Among 13 crystals of space group P3m1, one with an elastic constant C33 of 208.25 GPa, within 10.00 GPa, is sought. Calculations use PET-OMat-S in UPET 0.3.1, for one candidate at a time. For each candidate, the mean nearest-neighbour distance is known from earlier work. The table collects these results.

| candidate | mean nearest-neighbour distance (Å) |
|---|---|
| CrRuN2 | 1.8958 |
| HfMo2CN2 | 2.1755 |
| Al3CoNiRu | 2.4994 |
| AlCuPt | 2.5622 |
| Sn2PbC3 | 2.2134 |
| CdCuS2 | 2.3585 |
| GeSn2Te2Se | 2.9361 |
| CrW3CN3 | 2.1465 |
| Ga3InSb4 | 2.7181 |
| Fe2Co7Pt | 2.4744 |
| Ga4In2Sb3As3 | 2.6137 |
| V2CoNi2Si4 | 2.3471 |
| Zn5CuO6 | 1.9918 |

Among crystals of space group P3m1, earlier results link a larger mean nearest-neighbour distance to a lower elastic constant C33 in most cases. This guides the search.

1. CrW3CN3 is calculated first. It gives 714.26 GPa.
2. The result is too high. We turn to a larger mean nearest-neighbour distance and choose GeSn2Te2Se (2.9361 Å). It yields 31.37 GPa.
3. The last two results define a straight line. It meets the target at a mean nearest-neighbour distance of about 2.7316 Å. Ga3InSb4, at 2.7181 Å, is nearest among those left. It yields 86.42 GPa.
4. A linear estimate from the last two results points to a mean nearest-neighbour distance near 2.2356 Å. The closest remaining candidate is Sn2PbC3 (2.2134 Å). Its result is 239.50 GPa.
5. From the last two results, a linear estimate gives a mean nearest-neighbour distance of about 2.3164 Å. Among the remaining crystals, V2CoNi2Si4 is nearest, at 2.3471 Å. The calculation gives 202.02 GPa.

This is the crystal that was looked for. The search took five runs.